Screening crystals that contain gallium for a target shear modulus

The question was which of 14 crystals that contain gallium had a shear modulus of 50.3 GPa, within 3.0 GPa. The shear modulus was calculated with SevenNet-l3i5 in SevenNet, one candidate at a time.

For each candidate, the formation energy was available from previous calculations, as the table shows.

| candidate | structure | formation energy (eV/atom) |
|---|---|---|
| CsRbGa6 | Cm | -0.16 |
| AlGa2InSbAs3 | Cm | -0.29 |
| Ga2Ir | P4/mmm | -0.38 |
| LuGaIn2O6 | R3 | -2.12 |
| Ga4SbP3 | Amm2 | -0.30 |
| La2AlGaO6 | R-3 | -2.99 |
| Sc2AlGaIn2N6 | Cm | -0.82 |
| Ga5As4P | R3m | -0.36 |
| Mn6GaAuC2 | P4/mmm | -0.12 |
| BaGa2Si2O8 | P-3 | -2.55 |
| Al5GaN6 | R3 | -1.30 |
| GaInCu2O4 | P-3m1 | -1.20 |
| Ga3InSb4 | P-43m | -0.13 |
| Al5Ga7C3 | P1 | 0.22 |

The selection was guided by earlier results for crystals that contain gallium, in which the shear modulus was mostly lower where the formation energy was higher.

The first candidate was Ga4SbP3, whose shear modulus came out at 33.5 GPa. As the value was below the target, Sc2AlGaIn2N6 was calculated next, having a lower formation energy, -0.82 eV/atom. It gave 51.6 GPa. This result met the target of 50.3 GPa within the tolerance, so the crystal sought had been identified after two runs.